# Locating a crystal with a set effective electron mass among crystals that contain oxygen

Calculations with PBE+D3 in VASP 6.6.1 are made for one candidate at a time to find which of 10 crystals that contain oxygen has an effective electron mass of 0.192 mₑ to within 0.010 mₑ. All structures were first relaxed with PBE and then used as input.

Earlier calculations give the following values of band gap for the candidates.

```
candidate    structure  band gap (eV)
CdSeO4            Cmcm          1.755
In2Ge2O7          C2/m          1.739
Cd2GeSnO6           R3          0.663
MgCdSe2O8         C2/m          2.264
Zn2GeSnO6           R3          1.199
Mg2ZnCdO4         Amm2          1.502
Mg2GeSnO6           R3          2.372
AlGa3In4O12         R3          1.730
MgZn6CdO8           Cm          0.778
PbGeO3             R32          0.989
```

Earlier results for crystals that contain oxygen show that those with a larger band gap mostly have a larger effective electron mass. This guides the choice of candidates.

Run 1: MgCdSe2O8, 0.415 mₑ. Since the result is above target, Zn2GeSnO6 is chosen for its smaller band gap of 1.199 eV. It gives 0.187 mₑ. This crystal meets the target, and no further candidates need to be checked.